Using PBE in SIESTA, we calculate the formation energy of 11 crystals that contain indium one by one until a value of −2.8851 eV/atom, within 0.0600 eV/atom, turns up.

The mean atomic masses of all candidates are available beforehand and listed here:

| candidate | structure | mean atomic mass (u) |
|---|---|---|
| GaInSbP | Cm | 84.3 |
| In4AsP3 | Amm2 | 78.4 |
| Al2GaIn2Sb5 | R3m | 96.2 |
| AlGaIn2Se6 | P-6m2 | 80.0 |
| Sc4Al2GaInO12 | R3 | 30.5 |
| Sc4Al2InN7 | Cm | 31.9 |
| In3NiAg | P3m1 | 102.2 |
| ScMnIn2Ni4 | R-3m | 70.5 |
| InTl2AgCl6 | P-3m1 | 84.4 |
| In3Bi2P | P3m1 | 132.2 |
| Ga4In4As5P3 | P3m1 | 75.4 |

Among crystals that contain indium, a higher mean atomic mass has mostly gone with a higher formation energy in earlier results, and this guides which candidate we try.

Candidate one: In4AsP3. Result: −0.2399 eV/atom. The last value is too high. A lower mean atomic mass points to Sc4Al2GaInO12, at 30.5 u, which gives −2.9150 eV/atom. The result is close enough to −2.8851 eV/atom, so we have found the crystal we were after.